We want the biaxial strain in the (0001) plane at which the mean nearest-neighbour distance of LiTaO3 (R3c) comes to 1.9472 Å, give or take 0.0009 Å, and we are finding it with PBE in VASP 6.6.1. Runs are only possible at -1, -0.5, 0, +0.5 and +1 %.

The first run, at +1 %, gives 1.9650 Å. Our current value is too high, and stretching a crystal usually moves its atoms apart. That tells us which side to search, so the next setting was 0 %, giving 1.9560 Å.

A straight line through the last two runs reaches the target at about -0.98 %. The nearest setting we can use is -1 %, which gives 1.9473 Å. This meets the target of 1.9472 Å within the tolerance, and the search is finished.